We look for the biaxial strain in the (001) plane at which Ir (fcc) has a density of 23.37 g/cm³, within 0.08 g/cm³, using r2SCAN calculations in the unnamed plane-wave code. Calculations are available only at the following settings: -3, -1.5, 0, +1.5 and +3 %.

At 0 %, the result is 22.47 g/cm³. So far the result is too low. It is known that stretching a crystal usually lowers its density. The search therefore continues with -3 % and obtains 23.33 g/cm³. The result is close enough to the target of 23.37 g/cm³, and the search stops here.